The aim is to find, among 9 crystals that contain hafnium, one with a mean nearest-neighbour distance of 1.7753 Å within 0.0100 Å. Candidates are calculated one after the other with SevenNet-l3i5 in SevenNet. Each candidate's mean atomic mass is known beforehand and is given here.

| candidate | structure | mean atomic mass (u) |
|---|---|---|
| HfC | P6_3mc | 95.25 |
| Hf3O | P6_322 | 137.87 |
| ZrHf2Pb3O9 | Amm2 | 80.92 |
| Zr2HfGeO8 | Pm | 46.80 |
| ZrHf3TiN5 | Imm2 | 74.46 |
| Hf2TaNb2C5 | R3m | 78.38 |
| ZrHfTi2S8 | P2 | 51.83 |
| ZrHfSi2O8 | P422 | 37.82 |
| HfSnO4 | P-4m2 | 60.20 |

Since earlier results for crystals that contain hafnium mostly pair a higher mean atomic mass with a larger mean nearest-neighbour distance, the candidates are chosen accordingly.

The search begins with ZrHf3TiN5. Its mean nearest-neighbour distance is 2.2249 Å.

The value is too high, so we turn to ZrHfSi2O8, whose mean atomic mass is lower at 37.82 u. Its result is 1.7722 Å.

This crystal meets the target of 1.7753 Å within the tolerance, and the search stops.